Searching crystals that contain zirconium for a target Young's modulus

We are looking among 13 crystals that contain zirconium for one with a Young's modulus of 199.0 GPa, give or take 9.0 GPa. Candidates are calculated one by one with PET-OMat-S in UPET.

Here is the formation energy of each candidate, taken from earlier calculations:

| candidate | formation energy (eV/atom) |
|---|---|
| ZrHfC (Pmn2_1) | -0.65 |
| ZrTaInC (P-6m2) | -0.59 |
| Zr2CoNi2RuSi4 (C222) | -0.78 |
| Zr2Si3Sb (C2/m) | -0.54 |
| Zr6TeSe5 (P-62m) | -1.20 |
| ZrTiSiN (R3m) | -1.09 |
| Zr12MnNiTe4 (P-62m) | -0.54 |
| ZrCr2N3 (I4/mmm) | -0.85 |
| ScZrPd4 (F-43m) | -0.61 |
| Zr2Hf2NbVN6 (P3m1) | -1.53 |
| ZrInCdNi2 (Cmmm) | -0.22 |
| ZrHf3N4 (I4/mmm) | -1.81 |
| ZrWSn2Se4S4 (C2/m) | -0.62 |

Earlier results for crystals that contain zirconium show that a higher formation energy mostly goes with a lower Young's modulus. We use that to guide the choice.

We start with Zr2Si3Sb. Its Young's modulus is 138.6 GPa.

We fell short, so the next pick has a lower formation energy. That is ZrCr2N3, with -0.85 eV/atom, giving 241.3 GPa.

A linear estimate from the last two points lands at about -0.72 eV/atom for formation energy. The closest remaining candidate is Zr2CoNi2RuSi4 (-0.78 eV/atom), which gives 207.1 GPa.

That matches the target of 199.0 GPa, and the search ends with this crystal.